The aim is to find the biaxial strain in the (111) plane at which CdF2 (fluorite) has a volume per atom of 13.707 Å³, to within 0.010 Å³. The runs use PBE+D3 in CP2K. Only a fixed set of settings can be run here: 0, +0.8, +1.6 and +2.4 %.

A first run at 0 % comes out at 13.636 Å³. We are too low at the moment. Since stretching a crystal usually gives it more volume, +0.8 % is the sensible next step. It comes out at 13.713 Å³.

This meets the target, and we stop. If exactly 13.707 Å³ is wanted, interpolation between runs points to about +0.738 %.